It is to be found which of 11 films that contain strontium reaches a surface energy of 0.840 J/m² to within 0.020 J/m². For this, CHGNet 0.3.0 calculations in the chgnet package are run on one candidate at a time.

Earlier calculations provide the mean nearest-neighbour distance of every candidate, as shown below.

| candidate | crystal structure | film | mean nearest-neighbour distance (Å) |
|---|---|---|---|
| SrCu2O3(100) | Cmmm | 4.0 Å | 1.98 |
| Sr2MgWO6(100) | I4/m | 5.5 Å | 1.96 |
| SrPbTe2(11-20) | R-3m | 7.1 Å | 3.20 |
| Sr2CdPt2(100) | Immm | 6.8 Å | 2.84 |
| SrCu2Sb2(100) | P4/nmm | 4.5 Å | 2.69 |
| Sr2PdO3(010) | Immm | 7.9 Å | 2.19 |
| SrSnO3(001) | Pnma | 11.6 Å | 2.14 |
| SrZn2As2(11-20) | P-3m1 | 8.5 Å | 2.62 |
| Sr2TiSnO6(100) | I4/m | 5.6 Å | 2.03 |
| Sr2ZnWO6(010) | P2_1/c | 8.4 Å | 2.00 |
| SrCo2As2(101) | I4/mmm | 11.3 Å | 2.47 |

In choosing candidates, use is made of earlier results for films that contain strontium, in which a lower surface energy was mostly found where the mean nearest-neighbour distance was larger. A first calculation was made for Sr2ZnWO6(010), giving 0.900 J/m². That is too high, so the next candidate should have a larger mean nearest-neighbour distance: SrSnO3(001), with a mean nearest-neighbour distance of 2.14 Å. It gives 0.886 J/m². According to a straight line through the last two results, a mean nearest-neighbour distance of about 2.60 Å is needed. The nearest remaining candidate, SrZn2As2(11-20) (2.62 Å), gave 0.291 J/m². Drawing a straight line through the last two results gives a mean nearest-neighbour distance of about 2.18 Å for the target. Among those left, Sr2PdO3(010) (2.19 Å) is nearest, and it yielded 0.643 J/m². At this stage the search is considered complete, with no crystal found. The results so far, read together with the search rule, point to a mean nearest-neighbour distance between 2.14 Å and 2.19 Å. No untried candidate is located in that range. Of all the results, the one for SrSnO3(001) came closest, at 0.886 J/m². The total effort amounted to four runs.